# Screening crystals of space group P-4m2 that contain lead by maximum zone-centre phonon frequency without LO shift

The aim is to find, among 10 crystals of space group P-4m2 that contain lead, one whose maximum zone-centre phonon frequency without LO shift comes to 155.7 cm⁻¹, within 10.0 cm⁻¹. I ran PBE in CP2K 2026.2 for one candidate at a time. For reference, this table shows the volume per atom of each candidate from earlier calculations.

| candidate | volume per atom (Å³) |
|---|---|
| SiGe2Pb | 27.3 |
| Pb3C | 29.2 |
| CdPbSe2 | 35.4 |
| GePb2C | 25.9 |
| GePb3 | 38.6 |
| SnPb3 | 42.3 |
| KAgPbN2 | 23.3 |
| KCuPbN2 | 20.8 |
| Pb2TeSe | 45.3 |
| KLiPbN2 | 19.8 |

The choice of candidates follows earlier results for crystals of space group P-4m2 that contain lead: there, those whose volume per atom is larger mostly have a maximum zone-centre phonon frequency without LO shift that is lower. The search began with Pb2TeSe, which gave a maximum zone-centre phonon frequency without LO shift of 117.8 cm⁻¹. Since the result was too low, the next candidate needed a smaller volume per atom. I chose SnPb3, with 42.3 Å³, and got 131.2 cm⁻¹. From a linear estimate through the last two results, the target lies near a volume per atom of 36.8 Å³. The closest remaining candidate is CdPbSe2, at 35.4 Å³. It gave 148.7 cm⁻¹. That matches the target of 155.7 cm⁻¹ within the tolerance, which makes this crystal the one sought. The search took three runs.